Calculations with HSE06@PBE in GPAW 26.7.0 are used to find a biaxial strain in the (001) plane for HfO2 (P2_1/c). At that setting, the minimum direct gap should equal 5.947 eV within 0.007 eV. Each structure had first been relaxed with a different method, r2SCAN. Only the settings -1.2, 0, +1.2 and +2.4 % can be computed. Values between them are not available.

A first calculation at +2.4 % yields 5.896 eV. The value from the first run is too low. That run used the outermost setting, so nothing lies further in that direction. We therefore turn to +1.2 %, and obtain 5.947 eV. That value falls within the tolerance, and the search stops here.